Among 10 arsenic-doped crystals, the search is for a crystal with a change in volume per atom of 5.0 %, allowing 0.2 %. Each candidate's change in volume per atom is computed in turn with PBEsol in the unnamed plane-wave code. Earlier calculations provide the distance to the site's neighbours of each candidate, as listed below.

```
candidate,crystal structure,defect,mean distance to neighbours (Å)
In4Te3,R-3m,"As-doped, cell of 28 atoms",2.99
Pd3P,Pnma,"As-doped, cell of 32 atoms",2.48
Pt2SiGe,Pmc2_1,"As-doped, cell of 32 atoms",2.68
GaIn3GeTe5,Imm2,"As-doped, cell of 30 atoms",2.77
Hf8CN4,R-3m,"As-doped, cell of 26 atoms",2.45
Ag2HgGeTe3S,Cm,"As-doped, cell of 32 atoms",2.48
In4CuAg3Te8,P-4,"As-doped, cell of 32 atoms",2.52
MgGeN2,Pna2_1,"As-doped, cell of 32 atoms",2.37
PdPt3Si4,Pm,"As-doped, cell of 32 atoms",2.67
GaIn2Sb3,Imm2,"As-doped, cell of 30 atoms",2.60
```

Among arsenic-doped crystals, previous calculations indicate that a larger distance to the site's neighbours usually goes with a smaller change in volume per atom. This trend informs which candidate to examine next.

Calculated first, As-doped Hf8CN4 has a change in volume per atom of 4.4 %. Too low, then. Moving to a smaller distance to the site's neighbours leads to As-doped MgGeN2 (2.37 Å), for which the calculation returns 5.0 %. That matches the target of 5.0 %, so this crystal is the one being looked for.